# Search among crystals that contain indium for a target maximum zone-centre phonon frequency without LO shift

Among 13 crystals that contain indium, a maximum zone-centre phonon frequency without LO shift of 419.21 cm⁻¹ (tolerance 8.00 cm⁻¹) is sought. Each candidate is calculated in turn with GFN1-xTB using tblite 0.8.0. Candidates and their mean nearest-neighbour distance, from prior calculations:

<table>
<tr><th>candidate</th><th>structure</th><th>mean nearest-neighbour distance (Å)</th></tr>
<tr><td>Al2GaIn2P5</td><td>C2</td><td>2.42</td></tr>
<tr><td>Al5InAs5P</td><td>Cm</td><td>2.40</td></tr>
<tr><td>Ga5InAs6</td><td>R3</td><td>2.49</td></tr>
<tr><td>In8As7P</td><td>Pm</td><td>2.62</td></tr>
<tr><td>In5As4P</td><td>I-4</td><td>2.61</td></tr>
<tr><td>Ga5In2As7</td><td>R3m</td><td>2.48</td></tr>
<tr><td>Al2GaIn2P5</td><td>Cm</td><td>2.42</td></tr>
<tr><td>InBi3Te3</td><td>R3m</td><td>2.99</td></tr>
<tr><td>In7AsP6</td><td>Cm</td><td>2.59</td></tr>
<tr><td>In5P4N</td><td>R3m</td><td>2.48</td></tr>
<tr><td>InAs</td><td>zinc blende</td><td>2.63</td></tr>
<tr><td>In3BAs2P2</td><td>Pmm2</td><td>2.31</td></tr>
<tr><td>In5SbAs4</td><td>I-4m2</td><td>2.66</td></tr>
</table>

In earlier results for crystals that contain indium, the maximum zone-centre phonon frequency without LO shift is mostly lower when the mean nearest-neighbour distance is larger. This is used to choose the next candidate.

The first candidate is In5As4P, with a calculated maximum zone-centre phonon frequency without LO shift of 325.54 cm⁻¹. The value is below the target, so Ga5In2As7 comes next. Its mean nearest-neighbour distance, 2.48 Å, is smaller, and its result is 260.88 cm⁻¹. Contrary to the rule of thumb, Ga5In2As7 is further from the target than the previous candidate. The mean nearest-neighbour distance is not the only factor. Since the value is below the target, a candidate with a smaller mean nearest-neighbour distance follows: In3BAs2P2, at 2.31 Å. Result: 640.75 cm⁻¹. Since the value is above the target, a candidate with a larger mean nearest-neighbour distance follows: Al2GaIn2P5 (C2), at 2.42 Å. Result: 400.45 cm⁻¹. The result falls short of the target. Next is a crystal with a smaller mean nearest-neighbour distance, Al5InAs5P (2.40 Å), which gives 411.28 cm⁻¹. This meets the target: Al5InAs5P, with 411.28 cm⁻¹.